Task for Bi6TeSe5 (P3m1): tune the biaxial strain in the (0001) plane until the mean nearest-neighbour distance hits 2.9703 Å, within 0.0007 Å. All runs use PBE+D3 in CP2K. We can run the calculations only at -1.5, -1, -0.5 and 0 %.

We start at 0 % and get 2.9748 Å. The current value is too high. Because stretching a crystal usually moves its atoms apart, the search continues with -0.5 % and gets 2.9703 Å. This meets the target of 2.9703 Å, so no further runs are needed.